# Finding the strain along [110] under uniaxial stress that gives WO3 (P4/ncc) the wanted mean nearest-neighbour distance

At which strain along [110] under uniaxial stress does the mean nearest-neighbour distance of WO3 (P4/ncc) reach 1.826 Å, within 0.001 Å? To answer this I ran calculations with AM05 in SIESTA 5.4.2. Only the settings -3, -1.5, 0, +1.5 and +3 % can be run, and no values in between.

The starting point was +1.5 %, where the result was 1.836 Å. With the result too high, I relied on the fact that stretching a crystal usually moves its atoms apart. That points towards 0 %, which gave 1.834 Å. The direction was right, though the step was too small. A run further on, at −3 %, gave 1.826 Å. With this result the target is met within the tolerance, after three runs.

For completeness, the table below gives every run, in the order in which it was carried out.

| strain (%) | mean nearest-neighbour distance (Å) |
|---|---|
| 1.5 | 1.836 |
| 0 | 1.834 |
| −3 | 1.826 |